Calculations with UPET, using PET-OMat-S, are performed candidate by candidate in order to find which of 12 crystals with the Heusler structure that contain silver has a volume per atom of 14.078 Å³, within 0.200 Å³. The mean atomic mass is already known for every candidate and is listed in the following table.

| candidate | mean atomic mass (u) |
|---|---|
| LiAlAg2 | 62.42 |
| MgZn2Ag | 65.73 |
| Ba2AgSb | 126.07 |
| MgCd2Ag | 89.25 |
| AlCu2Ag | 65.49 |
| TaAgRu2 | 122.74 |
| TbGaAg2 | 111.10 |
| TiGa2Ag | 73.80 |
| Ni2AgSi | 63.34 |
| ScAlAg2 | 71.92 |
| In2NiAg | 99.05 |
| CuAg2Sn | 99.50 |

Among crystals with the Heusler structure that contain silver, a higher mean atomic mass has generally gone together with a larger volume per atom in earlier results. The search makes use of this.

The first candidate is Ba2AgSb, whose volume per atom comes out at 36.922 Å³. The value lies above the target, and Ni2AgSi, whose mean atomic mass of 63.34 u is lower, is tried next. The result is 12.592 Å³. On a linear estimate from the last two results, the target corresponds to a mean atomic mass of roughly 67.17 u. The closest remaining candidate is MgZn2Ag, at 65.73 u, which yields 16.663 Å³. This is too high, so a crystal with a lower mean atomic mass is taken next: AlCu2Ag, whose mean atomic mass is 65.49 u. It gives 14.028 Å³. This is the crystal that was looked for, and no further candidates need be examined.